**Adjusting biaxial strain in the (0001) plane in LaCo5 (P6/mmm) until the density matches the target**

Goal: a density of 8.81 g/cm³ for LaCo5 (P6/mmm), within 0.02 g/cm³, by tuning the biaxial strain in the (0001) plane. Calculations: PBEsol in Quantum ESPRESSO. I can only run the calculations at -2, -1, 0, +1 and +2 %.

Run 1 at +2 %: 8.51 g/cm³.

So far the result is too low. I know that stretching a crystal usually lowers its density, so the next setting to try was 0 %. It gave 8.67 g/cm³.

The last two runs, joined by a straight line, point to about −1.8 %. The closest I can take is −2 %, which gives 8.87 g/cm³.

The linear estimate from the last two runs is about −1.4 %. I used −1 %, the closest setting, and got 8.77 g/cm³.

No setting hits the target. −2 % and −1 % are neighbours, and 8.81 g/cm³ lies between their results, but neither is within tolerance. The closest is −1 % with 8.77 g/cm³. A straight line between the two reaches 8.81 g/cm³ at about −1.4 %.